Question: at what pressure is the width of the top valence band of MgS (rock salt) equal to 2.46 eV, within 0.02 eV? Method: r2SCAN calculations with the unnamed plane-wave code. Keep in mind that runs can be done at -2, -1, 0, 0.3, 0.7, 1.5, 3, 5, 7.5 and 10 GPa and nowhere in between.

We start at 7.5 GPa and get 2.59 eV. The result lies above the target. A second run at 0.7 GPa shows which way to go: it gives 2.37 eV.

Draw a straight line through the last two results: it hits the target near 3.48 GPa. The nearest setting we can use is 3 GPa, and it gives 2.45 eV. This meets the target within the tolerance, and the search ends.